For Mg2Co3Ni3C2 (P-4m2), we seek the biaxial strain in the (001) plane at which the density equals 6.76 g/cm³ within 0.03 g/cm³, using LDA calculations in VASP. For reference, the available settings are -3, -1.5, 0, +1.5 and +3 %, and no others.

A first run is made at +3 %. The result is 6.60 g/cm³. The value so far is too low. Since stretching a crystal usually lowers its density, the next run moves to +1.5 %, which gives 6.75 g/cm³. The value is now close enough to 6.76 g/cm³, and the search ends after two runs.